Search over share of Sc replaced by In for a target density in ScN (zinc blende)

We run VASP with SCAN at several values of the share of Sc replaced by In until the density of ScN (zinc blende) lies within 0.2 g/cm³ of 7.0 g/cm³. Runs are possible only at 0, 25, 75 and 100 %, and the search therefore stays within this set.

At 0 %, the first calculation yields 3.4 g/cm³.

The value from the first run is too low. That run used an extreme setting, so the search moves to the one side left open and tries 75 %. The result is 6.1 g/cm³.

The direction is right and the step too small. We run next at 100 %, which yields 6.9 g/cm³.

This is close enough to the target of 7.0 g/cm³, and the protocol ends after three runs.